Calculations with PBEsol in VASP 6.6.1 seek the strain along [010] under uniaxial stress at which the Fermi velocity of CoRu3 (Imm2) equals 3.803 ×10⁵ m/s, within 0.010 ×10⁵ m/s. Runs can be made at -3, -1.5, 0, +1.5 and +3 % only.

The first run is made at 0 %. The result is 3.860 ×10⁵ m/s.

This lies above the target. To find the direction, a run at -1.5 % follows. It yields 3.910 ×10⁵ m/s.

A linear estimate from the last two runs puts the target near +1.7 %. The closest setting is +1.5 %, which gives 3.805 ×10⁵ m/s.

The value is within the tolerance of the target, so the search stopped.